This search looks for the biaxial strain in the (001) plane at which the c-axis Drude plasma energy of Cu (fcc) comes to 9.16 eV, within 0.01 eV, using PBEsol in Elk. The search is limited to the settings -1.6, -0.8, +0.8 and +1.6 %.

The search begins at −0.8 %, with a result of 9.13 eV. This is too low, and one run does not show which way to move, so the second run goes to +0.8 %. It gives 9.05 eV. The last two runs, joined by a straight line, point to roughly −1.40 %. At −1.6 %, the nearest available setting, the result is 9.16 eV. This value falls within the tolerance, and the search concludes.

The runs described above appear below in the order in which they were carried out.

| strain (%) | c-axis Drude plasma energy (eV) |
|---|---|
| −0.8 | 9.13 |
| 0.8 | 9.05 |
| −1.6 | 9.16 |